This study searches among 11 films that contain tin for one with an ionisation energy of 5.02 eV, to within 0.10 eV, calculating candidates one by one with r2SCAN in VASP 6.6.1. Structural relaxation was carried out in advance with PBE, and the values were calculated for those structures.

Previous calculations supply the band gap of all candidates, as shown in the table below.

| candidate | crystal structure | film | band gap (eV) |
|---|---|---|---|
| BaSnF6(11-20) | R-3 | 11.4 Å | 5.8 |
| BaAg2SnSe4(001) | I222 | 12.9 Å | 0.9 |
| Si2GeSn(11-20) | P3m1 | 4.1 Å, H-capped | 3.0 |
| SnPbTeS(010) | Cm | 8.8 Å | 1.2 |
| SiGe2Sn3C6(010) | Cm | 15.3 Å | 0.6 |
| SnSe(001) | rock salt | 6.0 Å | 1.0 |
| Sn2Sb2Se5(010) | Cm | 5.9 Å | 1.4 |
| SnO2(100) | rutile | 7.2 Å | 2.0 |
| HfSn3O8(010) | Cmmm | 10.3 Å | 1.6 |
| SnF2(001) | P4_12_12 | 10.6 Å | 3.6 |
| SnPbSe2(100) | P4/nmm | 8.7 Å | 1.0 |

Previous work on films that contain tin indicates that a larger band gap usually accompanies a higher ionisation energy. This relation helps decide which candidate to try next.

We begin with SnPbSe2(100), for which the calculation gives 4.61 eV. To raise the value toward the target, we move to a larger band gap with Sn2Sb2Se5(010), whose band gap is 1.4 eV. Its result is 4.98 eV. This crystal is therefore the one that was looked for, and the search ends here.